# Setting the density of Si3Ge3N8 (Pm) by biaxial strain in the (001) plane

Task: find the biaxial strain in the (001) plane at which the density of Si3Ge3N8 (Pm) reaches 4.354 g/cm³, within 0.008 g/cm³. Calculations use PBEsol in VASP 6.6.1. The calculations cover -1.5, -0.75, 0, +0.75 and +1.5 %. No other settings are available.

The first run is at 0 %. It gives 4.313 g/cm³.
Current result: too low. From physics, stretching a crystal usually lowers its density. So the search moves to -0.75 %. Result: 4.353 g/cm³.
The result is close enough to 4.354 g/cm³. The search ends here, after two runs.